Calculations with PET-OMat-S in UPET 0.3.1 are used to find which of 12 crystals that contain nickel reaches a longitudinal speed of sound of 5.36 km/s, within 0.07 km/s. We go through the candidates one by one.

Each candidate comes with a known mean atomic mass, as listed here.

```
candidate,structure,mean atomic mass (u)
Ta8CoNi3,P422,140.22
ZrNiSi2,Pmn2_1,51.52
CoNi2Pt,R-3m,92.85
Lu2NiSi3,P-6m2,82.15
MnCo2Ni4Pt,Pmm2,75.33
NiPd3,Cu3Au type,94.49
FeCoNi,I4mm,57.82
FeNiPd2,P2/m,81.84
FeCoNiCu,Pmm2,59.25
LaNiBi,half-Heusler,135.53
CoNiW2Si8,P2/m,59.17
NiMoSi,half-Heusler,60.91
```

A trend from earlier results guides the choice. Among crystals that contain nickel, those whose mean atomic mass is higher mostly have a longitudinal speed of sound that is lower.

We begin with ZrNiSi2. Its longitudinal speed of sound comes out as 6.16 km/s.

Too high. To bring the value down, we move to a higher mean atomic mass. The next candidate is Lu2NiSi3 with 82.15 u, and it gives 4.51 km/s.

A linear estimate from the last two results points to a mean atomic mass of about 66.37 u. Among the remaining crystals, NiMoSi is closest at 60.91 u, and it yields 5.20 km/s.

The last two results define a straight line. It reaches the target at a mean atomic mass of roughly 55.98 u, so we take FeCoNi, with 57.82 u. The result is 5.32 km/s.

The result lies within the tolerance, so we have found the crystal we wanted after four runs.